The target is an effective hole mass of 0.895 mₑ for WMoSe4 (P-6m2), within 0.010 mₑ. The setting to vary is the biaxial strain in the (0001) plane. Each run uses LDA in GPAW. Runs are possible only at -1, 0, +1 and +2 %.

The calculation at -1 % comes first. It gives 0.971 mₑ. Run one used an end setting and came out too high. That leaves settings on one side only. Next is 0 %, which gives 0.891 mₑ. That is close enough. The search took two runs. Interpolation between the runs puts exactly 0.895 mₑ at about -0.05 %.